# Selecting a crystal from crystals of space group P3m1 that contain nitrogen by its band gap

In this section I try to find which of 10 crystals of space group P3m1 that contain nitrogen has a band gap of 2.990 eV to within 0.100 eV, calculating the band gap of one candidate after another with RPBE in VASP. All calculations were done on structures that had previously been relaxed with PBEsol.

For each candidate, the mean atomic mass is already known, as shown in the table below.

| candidate | mean atomic mass (u) |
|---|---|
| YAlIn2N4 | 50.19 |
| HfTi3Nb2N6 | 49.33 |
| YScIn2N4 | 52.44 |
| AlIn2P2N | 55.43 |
| InAlN2 | 42.45 |
| YAlN2 | 35.98 |
| Y2ScAlIn4N8 | 51.32 |
| ScGaN2 | 35.67 |
| AlB2N3 | 15.10 |
| AlGa2N3 | 34.74 |

For crystals of space group P3m1 that contain nitrogen, earlier results indicate that a higher mean atomic mass usually goes together with a smaller band gap. This helped in deciding which candidate to try.

The first candidate is Y2ScAlIn4N8, whose band gap comes out as 0.950 eV.

As this is too low, a crystal with a lower mean atomic mass was needed, so AlGa2N3 (mean atomic mass of 34.74 u) came next and gave 2.386 eV.

Since the result is too low, I chose a crystal with a lower mean atomic mass next, namely AlB2N3 (15.10 u), and it gives 3.028 eV.

This value is sufficiently close to the target, so this crystal is the one the search was aiming for.